Target: a maximum gap near the Fermi level of 1.737 eV within 0.070 eV. Candidates: 13 point defects in crystals that contain germanium. Calculations: PBEsol, GPAW 26.7.0, one at a time. For each candidate, the distance to the site's neighbours is already available from earlier calculations:

```
candidate,crystal structure,defect,mean distance to neighbours (Å)
Si2GeN4,Pm,6.25% S,2.1910
Si3Ge,R3m,"C-doped, cell of 48 atoms",1.9986
GeSnO4,Cmmm,"Sb-doped, cell of 24 atoms",2.0309
Ge2SiN4,Imma,"Bi-doped, cell of 28 atoms",2.2035
TiGe3O8,C2/m,4.17% N,1.9438
Ge2TeS,Cm,"Cu-doped, cell of 32 atoms",2.9392
Ge3N4,I-43d,"Al-doped, cell of 28 atoms",1.8678
Ge2PBr,–,"Si-doped, sheet, cell of 32 atoms",2.4553
Si3GeO8,C2/m,"F-doped, cell of 36 atoms",1.9628
Si3Ge5,Cm,"As-doped, cell of 32 atoms",2.4920
SiGe3C4,P-43m,"In-doped, cell of 32 atoms",2.1570
HfSi4GeN8,F-43m,12.5% O,2.0266
GeTe,R3m,"Br-doped, +1.6% biaxial strain in the (0001) plane, cell of 32 atoms",3.0557
```

The choice is guided by earlier results for point defects in crystals that contain germanium, in which those with a larger distance to the site's neighbours mostly have a smaller maximum gap near the Fermi level.

The first candidate is Si-doped Ge2PBr. Its maximum gap near the Fermi level: 0.920 eV.

Too low. Next candidate, smaller in distance to the site's neighbours: Sb-doped GeSnO4 (2.0309 Å), with 0.452 eV.

With Sb-doped GeSnO4, the result moved away from the target. The rule of thumb fails here, so distance to the site's neighbours is not the only factor. The search continues. Since the last result is too low, the next candidate has a smaller distance to the site's neighbours: Al-doped Ge3N4, at 1.8678 Å, giving 1.755 eV.

1.755 eV for Al-doped Ge3N4 is within the tolerance. Search finished after three runs.